Target: a transverse speed of sound of 2.001 km/s (within 0.070 km/s) among 11 crystals that contain sodium. Candidates are calculated one at a time with PBEsol using GPAW.

Candidates listed with their known mean atomic mass:

| candidate | structure | mean atomic mass (u) |
|---|---|---|
| Na2Zn2SeC | P4mm | 44.62 |
| Na2Ag2TeSe | P4mm | 78.05 |
| Cs2NaScCl6 | Fm-3m | 54.65 |
| KNaCl2 | P4/mmm | 33.25 |
| NaLiHgTe2 | P-4m2 | 97.14 |
| NaTiAs | P4/nmm | 48.59 |
| NaLiS | P6_3/mmc | 20.66 |
| K7NaS4 | P-43m | 35.41 |
| NaMnH3 | cubic perovskite | 16.19 |
| NaCdF3 | cubic perovskite | 38.48 |
| NaGa2TlTe4 | I422 | 109.65 |

Within crystals that contain sodium, earlier data link a higher mean atomic mass with a lower transverse speed of sound in most cases. This guides the choice, and the rule is not applied beyond crystals that contain sodium.

The first candidate is NaMnH3, with a transverse speed of sound of 3.614 km/s. The next candidate, NaLiHgTe2, has a higher mean atomic mass of 97.14 u and gives 1.473 km/s. Linear estimate: a mean atomic mass of about 77.18 u. The nearest remaining candidate, Na2Ag2TeSe (78.05 u), gives 1.633 km/s. A linear estimate through the last two points gives a mean atomic mass of about 34.14 u, so KNaCl2, at 33.25 u, is next. It yields 2.387 km/s. The last two results, joined by a straight line, point to a mean atomic mass of about 56.18 u. Of the remaining crystals, Cs2NaScCl6 (54.65 u) is nearest, with 2.003 km/s. This crystal is the one that was looked for. No further candidates are checked.